We looked among 10 crystals that contain phosphorus for one whose bulk modulus came to 71.09 GPa, within 2.00 GPa, calculating one candidate after another with RPBE in SIESTA 5.4.2.

Below are the candidates together with their volume per atom, as found in earlier calculations.

```
candidate  structure  volume per atom (Å³)
In4AsP3        P-43m                 28.26
In2AsP         P-4m2                 29.29
Al2PN           P3m1                 15.56
YPbPS         P4/mmm                 25.50
RbPb2PBr2      P-6m2                 35.54
In3AsP2         Imm2                 28.72
In2AsP          P3m1                 29.14
AlGaInP3        P3m1                 23.40
B2PN            P3m1                  9.01
GaP         wurtzite                 21.78
```

This rule held for crystals that contain phosphorus in earlier results: those with a larger volume per atom mostly had a lower bulk modulus. It shaped the order of the search. RbPb2PBr2 was calculated first. Its bulk modulus came to 24.65 GPa. With the result too low, the next pick was In4AsP3, whose volume per atom was smaller at 28.26 Å³. It gave 52.93 GPa. The last two points, on a straight line, placed the target at a volume per atom of about 23.59 Å³. Among those left, AlGaInP3 with 23.40 Å³ came closest. Its result was 66.90 GPa. A linear estimate from the last two results pointed to a volume per atom of roughly 21.94 Å³. The closest candidate left was GaP (21.78 Å³), which gave 71.42 GPa. This was the crystal in question, since its value lay within the tolerance of the target.